Screening crystals of four elements by their net spin moment per atom

Suppose we want a crystal with a net spin moment per atom of 1.10 μB, give or take 0.03 μB, among 8 crystals of four elements. We calculate the net spin moment per atom of the candidates one by one with r2SCAN+rVV10, using VASP 6.6.1. The structures themselves come from an earlier relaxation with PBEsol, not from the method used for the properties. The table below lists the density of states near the Fermi level for each candidate, taken from earlier calculations.

| candidate | structure | DOS within 0.2 eV of the Fermi level (states/eV per atom) |
|---|---|---|
| La2CrNiO6 | R-3 | 0.522 |
| MnFeNiPt | P4mm | 0.566 |
| NbMn2FeO6 | R3 | 0.341 |
| MnAl2FeSn2 | P-4m2 | 0.469 |
| FeCo2Ni4Pd | P-4m2 | 0.761 |
| Co3Ni2IrRu2 | Pmmm | 0.878 |
| La2AlFeSe6 | Fm-3m | 0.548 |
| SrRu2PbO6 | I-42m | 0.295 |

For crystals of four elements, earlier results show that the density of states near the Fermi level and the net spin moment per atom mostly rise together, so that a higher density of states near the Fermi level goes with a larger net spin moment per atom. We used this trend to pick the next candidate.

1. We start with SrRu2PbO6. Its net spin moment per atom is 0.40 μB.
2. This is too low, so we next take a crystal with a higher density of states near the Fermi level: La2AlFeSe6, whose density of states near the Fermi level is 0.548 states/eV per atom. It gives 0.42 μB.
3. We need to bring the value up, so the next crystal should have a higher density of states near the Fermi level. We pick Co3Ni2IrRu2 (0.878 states/eV per atom) and get 1.11 μB.

This is the crystal we were looking for, so the search ends here after three runs.